**Tuning the minimum direct gap of Ag6AsPS6 (R3) by pressure**

Aim: find the pressure at which Ag6AsPS6 (R3) has a minimum direct gap of 1.36 eV, within 0.01 eV. The runs use PBEsol in GPAW 26.7.0. We can run at 0, 0.5, 1 and 1.5 GPa and at no other settings.

A first calculation at 0 GPa comes out at 1.48 eV. As the opening run used the end-most setting and the result was too high, the search can only go one way from here. 0.5 GPa gave 1.42 eV. A straight line through the last two runs reaches the target at about 1.00 GPa. The nearest setting available is 1 GPa, which gives 1.36 eV. That is near enough to 1.36 eV. Search finished after three runs.